The task is to find, among 10 crystals of space group P6_3mc, a crystal whose elastic constant C13 is 93.87 GPa, within 3.00 GPa. Each candidate is calculated in turn with PET-OMat-S as implemented in UPET 0.3.1. Earlier calculations provide the mean nearest-neighbour distance for every candidate. These values are collected below.

```json
[
  {"candidate": "KMgAs", "mean nearest-neighbour distance (Å)": 2.893},
  {"candidate": "VGaC2", "mean nearest-neighbour distance (Å)": 1.927},
  {"candidate": "SiGe", "mean nearest-neighbour distance (Å)": 2.418},
  {"candidate": "La4CdS6O", "mean nearest-neighbour distance (Å)": 2.594},
  {"candidate": "LiMgSb", "mean nearest-neighbour distance (Å)": 2.856},
  {"candidate": "In5C3N", "mean nearest-neighbour distance (Å)": 2.218},
  {"candidate": "Zn2CdTe3", "mean nearest-neighbour distance (Å)": 2.708},
  {"candidate": "SiSn", "mean nearest-neighbour distance (Å)": 2.627},
  {"candidate": "HfTiC2", "mean nearest-neighbour distance (Å)": 2.049},
  {"candidate": "SnC", "mean nearest-neighbour distance (Å)": 2.199}
]
```

Earlier results for crystals of space group P6_3mc show that those with a larger mean nearest-neighbour distance mostly have a lower elastic constant C13. This tendency guides the choice among the candidates.

A first calculation for Zn2CdTe3 yields 22.36 GPa.

The result lies below the target. Moving to a smaller mean nearest-neighbour distance, we calculate VGaC2 (mean nearest-neighbour distance 1.927 Å) and find 92.94 GPa.

The search thus ends with this crystal, which meets the target within the tolerance.